We search 10 crystals of space group I-42d for a volume per atom of 16.6 Å³ within 0.3 Å³, running r2SCAN-L in VASP on one candidate after another. We have the mean atomic mass for all candidates in advance, as listed here.

| candidate | mean atomic mass (u) |
|---|---|
| MgHgTe2 | 120 |
| ZnBeS2 | 35 |
| CdGeP2 | 62 |
| CuPN2 | 31 |
| MgGeAs2 | 62 |
| MgGeP2 | 40 |
| GeSnP2 | 63 |
| GePbP2 | 85 |
| MgHgS2 | 72 |
| Ga2SiS | 50 |

Within crystals of space group I-42d, a higher mean atomic mass mostly means a larger volume per atom, as earlier results show. This trend steers the selection. Starting with MgHgS2, we obtain 24.3 Å³. The result exceeds the target. We move to a lower mean atomic mass and take MgGeP2 (40 u), which yields 21.9 Å³. To bring the value down, we pick a crystal with a lower mean atomic mass, CuPN2 at 31 u. It gives 9.6 Å³. From the last two results, a linear estimate gives a mean atomic mass of about 36 u. The closest candidate left is ZnBeS2 (35 u), which gives 16.8 Å³. This crystal meets the target of 16.6 Å³, so the search ends after four runs.